For LiAlO2 (P4_12_12), we want an electron affinity of 2.583 eV (within 0.006 eV) and ask which thickness of a film with (001) faces gives it. Calculations with PBEsol in the unnamed plane-wave code were used to find out. The calculations could be done at 4.7, 7.8, 11 and 14.1 Å only.

At 14.1 Å, the result is 2.454 eV. The value from the first run, at the extreme setting, was too low. With only one direction left to go, we moved on to 7.8 Å. This run gave 2.544 eV. The last step went the right way but not far enough, so we went on to 4.7 Å. It gives 2.581 eV. That lies within the tolerance of the target, so no more runs are needed.